Goal: pick, from 12 crystals that contain indium, a crystal with a density of 3.0 g/cm³ within 0.3 g/cm³. The density comes from PBEsol runs in GPAW, one candidate at a time.

Below, the table shows the mean atomic mass already available for all candidates.

```
candidate,structure,mean atomic mass (u)
Al2In2BiSbAs2,Pmm2,95.52
K2GaInCl6,Fm-3m,47.54
InAuSn,Amm2,143.50
Sc2In,P6_3/mmc,68.24
Al3InSbAs3,Ima2,67.79
RbSrInP2,P-4m2,69.97
Lu2MgIn,Heusler,122.27
In2CuAg,Pmm2,100.26
Al2In4Sb3P3,P3m1,80.95
In3AuPd4,P-6m2,120.89
ZrHfIn6,I4mm,119.83
GaInBAs3,P3m1,70.02
```

Earlier results show a trend within crystals that contain indium. A higher mean atomic mass mostly comes with a higher density, which points to the next candidate.

We start with Al2In4Sb3P3, which gives 4.8 g/cm³. Too high. The next choice is Al3InSbAs3, with a lower mean atomic mass of 67.79 u, and it returns 4.4 g/cm³. That is too high, so the next candidate has a lower mean atomic mass: K2GaInCl6, at 47.54 u. It gives 2.8 g/cm³. That value meets the target, which identifies this crystal and ends the search.